### Adjustment of pressure to reach the required volume per atom of GaAl3N4 (P-43m)

Objective: find the pressure at which the volume per atom of GaAl3N4 (P-43m) reaches 10.24 Å³, within 0.04 Å³. Method: PBEsol+D3 calculations in SIESTA 5.4.2. The set of permitted settings is 0, 4, 8, 12 and 16 GPa. Runs outside this set are not possible.

The search starts at 0 GPa, which gives 10.64 Å³. The current value is too high. Since pressure lowers the volume per atom, the next run uses 4 GPa. It gives 10.44 Å³. Drawing a straight line through the last two points puts the target near 8.0 GPa. The run at 8 GPa, the closest available setting, gives 10.26 Å³. The target of 10.24 Å³ is met within tolerance, and the search stops here.